For Al5InAs2N4 (Cm), we look for the strain along [001] under uniaxial stress that gives a transverse strain of -1.30 %, accepting a deviation of 0.20 %. The runs are done with VASP at the PBEsol level. Keep in mind that calculations are possible at -2.4, -1.2, +1.2 and +2.4 % and at no other settings.

Run 1 is made at -2.4 %. Result: 0.95 %. Known from physics: a crystal that is stretched in one direction usually shrinks across it. With the current value too high, the search moves to -1.2 % and obtains 0.49 %. A straight line through the two latest points gives about +3.5 %. We run the nearest available setting, +2.4 %, and get -1.69 %. The last two runs, joined by a straight line, point to roughly +1.8 %. At +1.2 %, the nearest setting available, the result is -0.61 %. No available setting meets the tolerance. The target of -1.30 % falls between the results for the neighbouring settings +1.2 % and +2.4 %, yet both miss it by too much. Closest is +2.4 %, which gave -1.69 %. Interpolating linearly between the two results, the target would be reached at about +2.0 %.